# Finding a crystal with a chosen formation energy among crystals of space group C222

The search looks among 14 crystals of space group C222 for one with a formation energy of −3.211 eV/atom, to within 0.080 eV/atom. Candidates are calculated one after the other with PBEsol in GPAW 26.7.0.

The following values of volume per atom come from earlier calculations on the candidates.

```json
[
  {"candidate": "CoNiSn8", "volume per atom (Å³)": 21.758},
  {"candidate": "Zr2HfSiO8", "volume per atom (Å³)": 12.599},
  {"candidate": "TiGe2O6", "volume per atom (Å³)": 17.934},
  {"candidate": "Ta3Si4As2", "volume per atom (Å³)": 14.933},
  {"candidate": "GaIn2Bi3", "volume per atom (Å³)": 27.878},
  {"candidate": "Si2Ge3Sn", "volume per atom (Å³)": 23.541},
  {"candidate": "Nb3Si4As2", "volume per atom (Å³)": 14.910},
  {"candidate": "HfMo2Si6", "volume per atom (Å³)": 14.101},
  {"candidate": "V3Si4As2", "volume per atom (Å³)": 13.166},
  {"candidate": "TiSn2O6", "volume per atom (Å³)": 21.739},
  {"candidate": "ScGe2Sb3Se8", "volume per atom (Å³)": 24.740},
  {"candidate": "W2MoSi6", "volume per atom (Å³)": 13.328},
  {"candidate": "HfW2Si6", "volume per atom (Å³)": 14.116},
  {"candidate": "GeC2O6", "volume per atom (Å³)": 10.531}
]
```

Among crystals of space group C222, a larger volume per atom has mostly gone with a higher formation energy in earlier results, and the search uses this as a guide.

1. First, ScGe2Sb3Se8 is calculated. Its formation energy is −0.409 eV/atom.
2. Too high, so Zr2HfSiO8 is tried next, with a smaller volume per atom of 12.599 Å³. Its result is −3.212 eV/atom.

This is the crystal the search was looking for, found after two runs.